Screening films with (110) faces by band gap

Candidates: 13 films with (110) faces. Target band gap: 0.777 eV, within 0.080 eV. Method: revPBE in SIESTA 5.4.2, one candidate at a time.

The table lists the mean nearest-neighbour distance for each candidate. The values come from earlier calculations.

| candidate | crystal structure | film | mean nearest-neighbour distance (Å) |
|---|---|---|---|
| LaInCu2(110) | – | 7 Å, In at the surface | 2.842 |
| Ga2SbAs(110) | – | 8 Å, Sb at the surface | 2.520 |
| GaAs(110) | – | 8 Å, As at the surface | 2.489 |
| BP(110) | zinc blende | 8.0 Å | 1.951 |
| TiO2(110) | C2/m | 10.7 Å | 1.838 |
| TiN(110) | rock salt | 8.9 Å | 2.062 |
| BeTe(110) | zinc blende | 9.9 Å | 2.430 |
| La3Sc2InCu6(110) | – | 7 Å, Sc at the surface | 2.872 |
| LaMgAlAu(110) | F-43m | 12.7 Å | 3.010 |
| CdBiS2Br(110) | C2/m | 7.8 Å | 2.631 |
| CuInS2(110) | I-42d | 7.9 Å | 2.362 |
| W(110) | bcc | 6.8 Å | 2.716 |
| La3InCu6Au2(110) | – | 7 Å, Au at the surface | 2.802 |

Earlier results cover films with (110) faces. In these, the band gap is mostly smaller where the mean nearest-neighbour distance is larger. The search uses this as a guide.

1. First up: LaInCu2(110), with a calculated band gap of 0.000 eV.
2. The value lies below the target. A candidate with a smaller mean nearest-neighbour distance is needed. Ga2SbAs(110), at 2.520 Å, gives 0.538 eV.
3. A straight line through the last two results points to a mean nearest-neighbour distance of roughly 2.377 Å. Among those left, CuInS2(110) is nearest with 2.362 Å. Its result is 0.798 eV.

CuInS2(110) gives 0.798 eV. This meets the target, after three runs.